# Finding a crystal with a chosen mean nearest-neighbour distance among crystals of space group R3m

Among 13 crystals of space group R3m, we look for one with a mean nearest-neighbour distance of 2.3132 Å within 0.0400 Å, calculating the mean nearest-neighbour distance with PBEsol in Quantum ESPRESSO for one candidate at a time. The mean atomic mass of each candidate is already known and appears in the following table.

```
candidate,mean atomic mass (u)
TaVMoC2,70.37
Al3BAs4,48.93
AlGaIn2P4,56.28
Si4Ge,36.99
Cd2SnPb2Te5,139.59
Ga2SbN,68.80
MgPbSeS,85.63
Cu2PtRh,106.27
Al2Ga3SbAs4,68.46
BaSrNCl,68.60
GaInAs2,83.60
AlIn6As2P5,72.90
Ba4GeTe4Se,121.13
```

The choice follows a trend from earlier results for crystals of space group R3m: where the mean atomic mass is higher, the mean nearest-neighbour distance is mostly larger as well.

We begin with Al2Ga3SbAs4, which gives 2.4720 Å.

Since the result is too high, the next candidate has a lower mean atomic mass. We choose AlGaIn2P4 (56.28 u) and obtain 2.4185 Å.

This is too high, so we turn to a crystal with a lower mean atomic mass: Al3BAs4, with 48.93 u, which gives 2.3121 Å.

The value lies within the tolerance, so this is the crystal in question and no further candidates need checking.